## Which biaxial strain in the (0001) plane gives CaCO3 (R-3c) the wanted volume per atom

At which biaxial strain in the (0001) plane does the volume per atom of CaCO3 (R-3c) reach 12.406 Å³, within 0.009 Å³? We answer this with r2SCAN calculations in VASP 6.6.1. Runs are restricted to -0.8, 0, +0.8 and +1.6 %, and no other settings can be requested.

We start at +1.6 % and obtain 12.462 Å³.
The current result is too high, and stretching a crystal usually gives it more volume. The search therefore moves to +0.8 % and obtains 12.403 Å³.
With this result inside the tolerance, the search is complete.